In this example we ask at which strain along [100] under uniaxial stress the mean nearest-neighbour distance of CuBiS2 (Pnma) reaches 2.3819 Å, within 0.0008 Å. We answer the question with calculations using PBE in VASP. In the present case, a calculation can be run at -3, -1.5, 0, +1.5 and +3 % only.

A first calculation is made at +3 %. The result is 2.4024 Å. Our result is too high, and we use what is known to decide the next step. As stretching a crystal usually moves its atoms apart, the appropriate setting is +1.5 %. With it we obtain 2.3951 Å.

A linear estimate from the last two runs places the target near -1.2 %. The closest setting we can use is -1.5 %, and there the result is 2.3836 Å. The last step went in the right direction but not far enough, so we go further, to -3 %. This gives 2.3798 Å. At this stage we have tried the neighbouring settings -3 % and -1.5 %. The target of 2.3819 Å lies between their results, but neither falls within the tolerance, so the search stops here. The nearest result belongs to -1.5 % and equals 2.3836 Å. A linear estimate places the target at roughly -2.2 %.